**Selection of crystals that contain strontium by effective electron mass**

Which of 8 crystals that contain strontium has an effective electron mass of 0.368 mₑ, within 0.010 mₑ? The effective electron mass is calculated for one candidate at a time with LDA in FLEUR MaX-R8.1. Structural relaxation preceded the calculations and was done with PBE. The table lists the band gap of each candidate as obtained in earlier calculations.

```
candidate	band gap (eV)
Sr4P2O (I4/mmm)	1.119
SrSnO3 (cubic perovskite)	0.795
SrTiO3 (cubic perovskite)	1.727
BaSrF4 (R-3m)	6.162
SrO (rock salt)	3.173
SrHfO3 (cubic perovskite)	3.578
Sr2TiPbO6 (Fm-3m)	1.595
BaSr3S4 (Pm-3m)	2.169
```

In earlier results for crystals that contain strontium, those with a larger band gap mostly showed a larger effective electron mass. Candidates are chosen with this in mind.

Starting with Sr4P2O, the result is 0.277 mₑ.

Too low, so the search turns to a larger band gap, choosing SrTiO3 (1.727 eV), which gives 0.552 mₑ.

From the last two results, a linear estimate gives a band gap of about 1.320 eV. The closest candidate left is Sr2TiPbO6 (1.595 eV), which gives 0.374 mₑ.

It is thus the crystal sought, found after three runs.